For Ca3AsN (Pnma) I look for the share of As replaced by P at which the density comes to 3.11 g/cm³, within 0.03 g/cm³, using PBEsol calculations in Quantum ESPRESSO 7.5. Keep in mind that the only settings I am able to compute are 0, 25, 50, 75 and 100 %.

At 25 % I obtain 3.18 g/cm³.
So far the result is too high, but one point alone does not show the direction. At 0 % I obtain 3.33 g/cm³.
That moved away from the target. The next run is therefore at 75 %, on the other side, and gives 2.86 g/cm³.
Since the results at 25 % and 75 % bracket the target, the next run is at 50 %, between them. This gives 3.02 g/cm³.
The target 3.11 g/cm³ lies between the results for 25 % and 50 %, which are neighbouring settings, but neither is close enough. The nearer of the two is 25 %, with 3.18 g/cm³. A straight line between them would reach the target at about 36 %.